Which of 10 crystals of space group Cmme has a mean nearest-neighbour distance of 3.251 Å, to within 0.020 Å? To answer this, the mean nearest-neighbour distance is calculated candidate by candidate with PBE, using VASP. For every candidate the mean atomic mass is known in advance, and it is given in the table below.

| candidate | mean atomic mass (u) |
|---|---|
| Cd3SbP | 98 |
| ScGeSbSe4 | 79 |
| InCuO | 65 |
| TiW | 116 |
| WMoSi4 | 65 |
| BaNi2AsP | 72 |
| PdRuOs4 | 161 |
| ScGeSbS4 | 53 |
| InSn | 117 |
| ScGeSbTe4 | 107 |

For crystals of space group Cmme, earlier results indicate that a higher mean atomic mass mostly comes with a larger mean nearest-neighbour distance, so the next candidate is picked accordingly.

1. The search starts with ScGeSbSe4, whose mean nearest-neighbour distance is calculated to be 2.772 Å.
2. To raise the value toward the target, a crystal with a higher mean atomic mass is chosen next: InSn, at 117 u, which gives 3.256 Å.

This lies within the tolerance around the target of 3.251 Å, so this crystal is the one sought, found after two runs.